Calculations with PBEsol in VASP 6.6.1 were used to establish at which pressure the longitudinal speed of sound of ZnSe (zinc blende) comes to 4.479 km/s, with a tolerance of 0.007 km/s. No settings other than 0, 1, 2 and 3 GPa are accessible in the calculations.

At 0 GPa, the first calculation yielded 4.407 km/s. The first run was made at the extreme end of the available settings, and its result was too low. Only settings on one side therefore remain, and 2 GPa was taken next. It gave 4.514 km/s. From a straight line through the last two points, the target is expected at approximately 1.3 GPa, so the nearest available setting, 1 GPa, was used next, giving 4.477 km/s. The required value of 4.479 km/s is reproduced within the tolerance. No further settings were tried.